## Identification of a crystal with a specified electronic permittivity among crystals with the spinel structure that contain oxygen

It is asked which of 8 crystals with the spinel structure that contain oxygen has an electronic permittivity of 3.86, within 0.04. The electronic permittivity is calculated with r2SCAN in the unnamed plane-wave code for one candidate at a time.

For each candidate, the band gap has already been calculated. The values are given below.

```
candidate,band gap (eV)
MgAl2O4,6.195
Ga2CdO4,2.370
Mg2SiO4,5.963
ZnGa2O4,3.237
Mg2TiO4,4.997
Na2WO4,5.710
Mg2SnO4,2.728
Na2MoO4,4.863
```

Earlier results for crystals with the spinel structure that contain oxygen show that those with a larger band gap mostly have a lower electronic permittivity. This is used to guide the choice of candidates.

1. A value of 4.11 results for Ga2CdO4, the first candidate.
2. The value is too high. The next candidate is therefore ZnGa2O4, whose band gap is larger, at 3.237 eV, and for which 3.85 is obtained.

The result lies within the tolerance of the target, so this is the crystal that was looked for, and the search is concluded after two runs.